This search covers 9 films that contain silicon and looks for an electron affinity of 3.89 eV within 0.10 eV, using PBE as implemented in SIESTA 5.4.2 for one candidate after another. We did not relax the structures again here. They come from an earlier relaxation with LDA. For each candidate, the band gap is known from earlier calculations and is given in the following table.

| candidate | crystal structure | film | band gap (eV) |
|---|---|---|---|
| Si3Ge(11-20) | P3m1 | 3.8 Å, H-capped | 3.008 |
| SiO2(110) | I-4 | 18.5 Å | 4.045 |
| SiPbO4(100) | Pmn2_1 | 6.0 Å | 0.361 |
| SiC(110) | zinc blende | 4.6 Å, H-capped | 2.711 |
| SiGeSnN4(010) | P2_1/m | 7.8 Å | 0.190 |
| Ti2Ni2SiGe(100) | Pmn2_1 | 3.6 Å | 0.174 |
| Si2GeSnC2(11-20) | P3m1 | 3.5 Å | 0.579 |
| SnSiO4(010) | Cmmm | 6.4 Å | 1.830 |
| Si2Ge5C(11-20) | P3m1 | 7.5 Å | 0.152 |

Among films that contain silicon, a larger band gap mostly goes with a smaller electron affinity, according to earlier results. This tells us where to look first.

1. The first candidate is SiPbO4(100). Its electron affinity comes out as 7.02 eV.
2. To bring the value down we choose a larger band gap: SiO2(110) has 4.045 eV and gives 3.82 eV.

That meets the target of 3.89 eV within the tolerance, and the search stops here.